This search finds the biaxial strain in the (110) plane for which the volume per atom of CoPdRuSi6 (I4mm) equals 14.943 Å³ within 0.020 Å³. Calculations: PBE, VASP. We can only run the calculations at 0, +1.2, +2.4 and +3.6 %.

The first run, at 0 %, gives 14.691 Å³. Because stretching a crystal usually gives it more volume, a result that is too low calls for a move toward +1.2 %. That run gives 14.799 Å³.

The linear estimate is about +2.8 %. We use +2.4 %, the nearest setting, and obtain 14.933 Å³. This is within the tolerance, so the search ends.